### Tuning the transverse strain of MgHg4Te4Se (I-4) by strain along [110] under uniaxial stress

This run series determines the strain along [110] under uniaxial stress at which the transverse strain of MgHg4Te4Se (I-4) reaches 0.563 %, within 0.060 %. Each run is a PBE calculation in VASP 6.6.1. The available settings are limited to -1.5, -0.75, +0.75 and +1.5 %.

At +0.75 %, the first run gives -0.283 %. The current value is too low. It is known that a crystal that is stretched in one direction usually shrinks across it. The search therefore moves to -0.75 %, which gives 0.288 %. A linear estimate from the last two runs puts the target near -1.47 %. The closest setting that can be used is -1.5 %. It gives 0.567 %. The result matches the target of 0.563 % within the tolerance. No further runs are needed.